# Reaching a target lattice parameter a in CdTe (zinc blende) by adjusting the share of Te replaced by Se

At what share of Te replaced by Se does the lattice parameter a of CdTe (zinc blende) come to 6.346 Å, within 0.020 Å? Calculations with r2SCAN in VASP answer this. The available settings are limited to 0, 25, 50, 75 and 100 %.

At 25 %, the first calculation yields 6.454 Å. Since the value is too high and one run shows no direction, we add a run at 0 %. It comes out at 6.558 Å. A straight line through the last two runs reaches the target at about 51 %. The nearest setting available is 50 %, which gives 6.348 Å. This lies within the tolerance around the target of 6.346 Å, and the search stops after three runs.